Pressure and the mean nearest-neighbour distance of Y2GaInO6 (P-6m2)

The task is to find the pressure that brings the mean nearest-neighbour distance of Y2GaInO6 (P-6m2) to 2.0330 Å. A deviation of up to 0.0020 Å is accepted. We use LDA in SIESTA 5.4.2. The available settings are 0, 1.5, 3 and 6 GPa. No others can be used.

The first run, at 6 GPa, gives 2.0275 Å. The current result is too low. Because pressure usually brings the atoms closer together, the search turned to 1.5 GPa, which gave 2.0432 Å.

The last two runs define a straight line. It meets the target near 4.4 GPa. The nearest setting we can use is 3 GPa, which gives 2.0378 Å. Between the neighbouring settings 3 GPa and 6 GPa, the result passes the target of 2.0330 Å. Neither result is within the tolerance. The closest value is 2.0378 Å, from 3 GPa. A straight line between the two points meets the target at about 4.4 GPa.